Which of 14 elemental crystals has a Fermi velocity of 13.20 ×10⁵ m/s, within 0.50 ×10⁵ m/s? The Fermi velocity was calculated for one candidate at a time with r2SCAN in the unnamed code. Earlier calculations provide the mean nearest-neighbour distance for every candidate, as given in the following table.

| candidate | structure | mean nearest-neighbour distance (Å) |
|---|---|---|
| Co | fcc | 2.485 |
| Sn | hcp | 3.346 |
| Al | fcc | 2.824 |
| Pd | fcc | 2.764 |
| Nb | bcc | 2.860 |
| Nb | Fddd | 2.740 |
| Sn | I4_1/amd | 3.034 |
| In | I4/mmm | 3.214 |
| Pt | R-3m | 2.748 |
| Pt | fcc | 2.786 |
| Ru | hcp | 2.640 |
| Ir | P4_2/mnm | 2.655 |
| Sn | bcc | 3.266 |
| Ti | hcp | 2.872 |

Among elemental crystals, a larger mean nearest-neighbour distance has in earlier results mostly gone together with a higher Fermi velocity, and the search makes use of this.

For In, the first candidate, the calculated Fermi velocity is 16.76 ×10⁵ m/s. The next candidate is Sn (I4_1/amd), selected for its smaller mean nearest-neighbour distance of 3.034 Å, since the previous value was too high. Its result is 13.26 ×10⁵ m/s. This crystal meets the target within the tolerance and is the one sought.